Out of 12 films that contain cadmium, I wanted one whose electron affinity came to 4.07 eV within 0.05 eV. I ran PBE calculations in GPAW, one candidate after another. The structures were not relaxed in these runs, as that had already been done with PBEsol. I started from the band gap values that earlier calculations had produced for the candidates:

```
candidate        crystal structure    film  band gap (eV)
CdHgS2(11-20)                 P3m1   8.3 Å          1.427
MgZnCdO3(11-20)               P3m1  10.0 Å          1.173
CdSnAs2(110)                 I-42d   6.5 Å          0.276
ZnCdTeSe(11-20)               P3m1   8.6 Å          1.798
ZnCd2SeS2(010)                Imm2   6.1 Å          1.703
CdGeAsP(11-20)                 R3m   8.2 Å          0.472
CdSe(10-10)               wurtzite  11.2 Å          1.186
CdBiBrO2(010)               P2_1/m   6.3 Å          2.925
MgCdSe2(110)                 I-42d   4.2 Å          2.651
CdHgTeSe(11-20)               P3m1   6.7 Å          1.363
ZnCdHgTe3(100)                Imm2   9.0 Å          1.166
ZnCdSe2(11-20)                 R3m   8.3 Å          1.634
```

I relied on a trend seen in earlier results for films that contain cadmium: a larger band gap mostly came with a smaller electron affinity. I started with CdGeAsP(11-20), which gave 4.59 eV. That was too high, so I took a crystal with a larger band gap next: CdSe(10-10), with a band gap of 1.186 eV. It gave 4.46 eV. Since the value was too high, I went for ZnCd2SeS2(010), with a larger band gap of 1.703 eV. It came out at 3.82 eV. A straight line through the last two results put the target at a band gap of about 1.501 eV. Of the crystals left, CdHgS2(11-20) came nearest (1.427 eV), and it gave 4.47 eV. A linear estimate from the previous two results put the target at a band gap near 1.597 eV. Next was ZnCdSe2(11-20), whose band gap of 1.634 eV was the closest left, and it came out at 4.07 eV. Since that was close enough to 4.07 eV, this crystal was the one sought.